Tuning the density of Ba2ScTaO6 (Pmm2) by strain along [100] under uniaxial stress

We seek the strain along [100] under uniaxial stress that brings the density of Ba2ScTaO6 (Pmm2) to 6.76 g/cm³. The tolerance is 0.01 g/cm³. Calculations use MACE-MPA-0 in MACE. Calculations are available only at -3, -1.5, 0, +1.5 and +3 %.

A first run at 0 % yields 6.81 g/cm³. Because stretching a crystal usually lowers its density, a result that is too high points to +1.5 %. That setting gives 6.76 g/cm³. The result lies within the tolerance. The search ends after two runs.